The search covers 9 crystals of space group P-3m1. The goal is a volume per atom within 0.6 Å³ of 23.4 Å³, computed with WC in SIESTA for one candidate after another. The candidates and their known mean atomic masses:

```
candidate   mean atomic mass (u)
CaMg2Sb2                    66.4
Na2PdC2                     35.3
Ge3Te2S                     84.2
Pb3Te2S                    151.5
NiRu5                       94.0
Sr3HfNb2O9                  51.4
In2Cu9Sn                    76.7
GaInCu2O4                   47.0
Sn3Te2S                    107.2
```

Earlier calculations on crystals of space group P-3m1 show mean atomic masses and volumes per atom rising mostly together: a higher mean atomic mass tends to come with a larger volume per atom. The search relies on this.

For NiRu5, the first candidate, the calculated volume per atom is 13.1 Å³. The value is too low. Moving to a higher mean atomic mass, we take Pb3Te2S, whose mean atomic mass is 151.5 u, and obtain 31.1 Å³. This is too high, so the next candidate has a lower mean atomic mass: Sn3Te2S, at 107.2 u. It gives 29.0 Å³. No untried candidate has a mean atomic mass between 94.0 u and 107.2 u, which is where the results and the search rule place the wanted crystal. The search therefore stops here. Of all results, the one for Sn3Te2S came closest, with 29.0 Å³.